# Tuning the band gap of Si (diamond) by biaxial strain in the (001) plane

We search for the biaxial strain in the (001) plane that brings the band gap of Si (diamond) to 0.199 eV, with a tolerance of 0.010 eV. Each run uses PBEsol in VASP 6.6.1. Only the settings -2.25, -1.5, -0.75 and 0 % are available for runs.

The search begins at −0.75 %, with a result of 0.379 eV. Too high, but a single point does not tell the direction. The second run, at −1.5 %, gives 0.289 eV. Fitting a straight line to the last two results puts the target near −2.25 %. The run at −2.25 %, the nearest setting, gives 0.196 eV. The deviation from the target of 0.199 eV is within the tolerance, so no further runs are needed.